I sought, among 8 crystals of space group I-4, a crystal with an extinction coefficient at 589 nm of 0.220 within 0.040. The extinction coefficient at 589 nm was computed with r2SCAN in VASP, one candidate at a time.

I begin with the minimum direct gap of the candidates, known from earlier calculations and given in the table below.

| candidate | minimum direct gap (eV) |
|---|---|
| MgCuAgSiSe4 | 1.14 |
| GeCO4 | 5.91 |
| SiGeO4 | 5.50 |
| CuAgHgSiSe4 | 0.16 |
| ZnCu2GeS4 | 1.03 |
| ZnCuAgSiSe4 | 0.71 |
| Zn4SiGeO8 | 3.04 |
| Li2AlGaSe4 | 3.15 |

Earlier results for crystals of space group I-4 show that those with a larger minimum direct gap mostly have a lower extinction coefficient at 589 nm. I use this to guide the choice of the next candidate. The search starts with CuAgHgSiSe4. Its extinction coefficient at 589 nm is 0.897. As the value is too high, I went on to Li2AlGaSe4, whose minimum direct gap of 3.15 eV is larger. The calculation gives 0.000. The straight line through the previous two points meets the target at a minimum direct gap near 2.42 eV. I chose Zn4SiGeO8, at 3.04 eV, as the nearest remaining candidate and found 0.000. As the value is too low, I went on to MgCuAgSiSe4, whose minimum direct gap of 1.14 eV is smaller. The calculation gives 0.228. This crystal is the one sought, and four runs were enough to find it.